We vary the share of As replaced by P for AlGa3SbAs3 (Cm). The goal is a lattice parameter c of 13.473 Å, within 0.005 Å. The calculations use GFN1-xTB in tblite. Settings in between cannot be run. The allowed settings are 0, 33.3, 66.7, 83.3 and 100 %.

We start at 66.7 %. The result is 13.486 Å.
This value is too high. One run does not show which way to go. So we make a second run at 0 %. It gives 13.671 Å.
The result drifted from the target. So we turn around and run at 83.3 %. It gives 13.472 Å.
The result agrees with 13.473 Å within the tolerance. The search ends after three runs.
The runs can be interpolated. Exactly 13.473 Å then corresponds to about 82.1 %.